### Finding the share of Si replaced by Ge at which SiC (zinc blende) reaches a target static permittivity

Which share of Si replaced by Ge gives SiC (zinc blende) a static permittivity of 10.67? We accept results within 0.04. The calculations use Quantum ESPRESSO with PBE. We can only run the calculation at 0, 25, 50, 75 and 100 %. No other settings are available.

The first run, at 75 %, gives 11.02. The result is too high, and one run cannot tell us which way to move. At 25 % we get 10.65. This meets the target. The search is over after two runs. To hit 10.67 exactly, the setting would be about 27.7 %, interpolated between the runs.